The question addressed here is what share of Zn replaced by Hg gives MgZnO2 (P-4m2) a band gap of 0.69 eV, allowing a deviation of 0.10 eV. It is answered by calculations with PBEsol in Quantum ESPRESSO. The setting may take the values 0, 33.3, 66.7 and 100 % and no others.

A first calculation at 100 % gives a value of 0.00 eV. The value from the first run, taken at an end of the range, was too low. Since the search cannot go further in that direction, it proceeds to 66.7 %, where the value is 0.34 eV. A linear estimate from the last two results places the target near 32 %, so the next run is made at 33.3 %, yielding 0.93 eV. The results for 33.3 % and 66.7 %, which are neighbours among the available settings, lie on opposite sides of 0.69 eV, and neither is within the tolerance. The closest result is that of 33.3 %, namely 0.93 eV. Drawing a straight line between the two results, the target is met at about 47 %.